The goal is a density of 7.618 g/cm³ for CdPb3Se4 (C2/m), within 0.020 g/cm³. We change the biaxial strain in the (100) plane and calculate the density with PET-MAD-S 1.6, using UPET 0.3.1. Pick the setting from this list: -1.5, 0, +1.5 and +3 %. Other values cannot be run.

We start at 0 %. The result is 7.832 g/cm³.

The current value is too high. Because stretching a crystal usually lowers its density, the next setting is +1.5 %. This run gives 7.734 g/cm³.

A straight line through the last two runs reaches the target at about +3.3 %. The nearest available setting is +3 %. It gives 7.628 g/cm³.

The result at +3 % is 7.628 g/cm³. This is close enough to 7.618 g/cm³, so we stop here.